Calculations with PBEsol in VASP are used to find the pressure at which the band gap of Al3As2P (Imm2) comes to 1.311 eV, within 0.007 eV. Only the settings 0, 1.5, 3 and 6 GPa are available for the runs.

A first run was made at 6 GPa, giving 1.182 eV. The first run was made at an end of the available range, and the value obtained was too low. Only settings on one side therefore remain, and 1.5 GPa is used next. A value of 1.279 eV is obtained. According to a straight line through the last two points, the target lies at about 0.0 GPa. A run at the nearest setting, 0 GPa, yielded 1.314 eV. The value is accepted, since it falls within the tolerance of the target. The search ends after three runs.